### Setting the mean nearest-neighbour distance of Ti2WGe6 (C222) by varying the share of Ge replaced by Si

The question is which share of Ge replaced by Si gives Ti2WGe6 (C222) a mean nearest-neighbour distance of 2.5350 Å, with a tolerance of 0.0020 Å. r2SCAN calculations in VASP 6.6.1 settle it. The available settings are 0, 33.3, 50, 83.3 and 100 %. No other setting can be run.

At 50 %, the first calculation gives 2.5828 Å. Since the result is too high and a single run says nothing about direction, 0 % is tried next. The result is 2.6332 Å.

A straight line through the last two runs reaches the target at about 97 %. The nearest available setting, 100 %, gives 2.5345 Å. That result is within the tolerance, and the search stops after three runs.